For InS (Pnnm), the question is what share of S replaced by Se gives a lattice parameter b of 11.171 Å, within 0.020 Å. Runs at different settings were calculated in SIESTA with PBEsol+D3. Only a fixed set of settings is available for the runs, namely 0, 12.5, 50, 75 and 100 %.

A first run is made at 50 %, and it gives 10.962 Å. The result lies below the target, but with only one run it is not clear which way to move. A second run at 12.5 % gives 10.836 Å.

The result is further from the target than before. The next run is therefore at 75 %, on the other side, and gives 11.065 Å. The direction was right, but the step was not large enough, so 100 % is tried next and gives 11.159 Å. This meets the target of 11.171 Å within the tolerance, and the search ends.